We search 14 crystals of two elements for a density of 3.87 g/cm³, within 0.30 g/cm³, calculating one candidate at a time with LDA in GPAW 26.7.0. The mean atomic mass is already known for every candidate and is listed below:

```
candidate,mean atomic mass (u)
HfO2 (fluorite),70
ScS (rock salt),39
LiCl (rock salt),21
ZrOs (CsCl type),141
SnSb (rock salt),120
HfB2 (P6/mmm),67
InP (wurtzite),73
CaO (rock salt),28
SbAs (R3m),98
TiO2 (P4_2/mnm),27
MoSe2 (P6_3/mmc),85
InP (zinc blende),73
Na2Au (I4/mcm),81
HgS (rock salt),116
```

Among crystals of two elements, a higher mean atomic mass has mostly gone together with a higher density in earlier results. This trend, which we apply only within crystals of two elements, guides our choice.

The search starts with LiCl, for which the result is 2.26 g/cm³. As this falls short, the next choice is CaO, whose mean atomic mass of 28 u is higher, and its result is 3.54 g/cm³. The result is too low, so we pick ScS, which has a higher mean atomic mass of 39 u. Its calculation gives 3.87 g/cm³. The search is thus finished after three runs, since this crystal is the one we set out to find.